We have 11 crystals that contain aluminium and want one whose formation energy is −0.584 eV/atom, give or take 0.100 eV/atom. The formation energy is calculated with VASP at the PBEsol level, one crystal at a time.

Earlier calculations give the volume per atom for every candidate, as shown here.

| candidate | structure | volume per atom (Å³) |
|---|---|---|
| AlGaInP3 | Pc | 21.87 |
| AlCu2Ag2 | R3m | 14.39 |
| Li2AlGaO4 | Pc | 10.45 |
| Sc2AlGa3N6 | P2/m | 9.90 |
| AlIn4P5 | I-4m2 | 24.31 |
| YbYAl2O6 | P-3m1 | 11.43 |
| Sc2Al2GaInN6 | Cm | 12.61 |
| Al2AsN | P3m1 | 15.92 |
| MgAl4CdO8 | F-43m | 10.07 |
| Al3GaB2N6 | P1 | 8.86 |
| TiAl2GaO6 | R3 | 9.39 |

A helpful pattern from earlier results on crystals that contain aluminium is that a larger volume per atom usually comes with a higher formation energy. We follow it when choosing.

We start with Sc2AlGa3N6, whose formation energy comes out as −0.944 eV/atom. That is too low, so we pick a crystal with a larger volume per atom: YbYAl2O6, whose volume per atom is 11.43 Å³. It gives −3.403 eV/atom. The result for YbYAl2O6 has moved away from the target, against the rule of thumb, so volume per atom is not all that counts. We carry on with the search. Since the value is too low, we look for a larger volume per atom. AlIn4P5 has 24.31 Å³, and its result is −0.267 eV/atom. Using a linear estimate from the last two results, the target should lie at a volume per atom of about 23.01 Å³. The nearest candidate left is AlGaInP3, at 21.87 Å³, which gives −0.377 eV/atom. Fitting a straight line to the last two results, we expect the target near a volume per atom of 17.28 Å³. We try Al2AsN, the nearest remaining candidate at 15.92 Å³, and get −0.539 eV/atom. This is within the tolerance, so this crystal is the one we were looking for.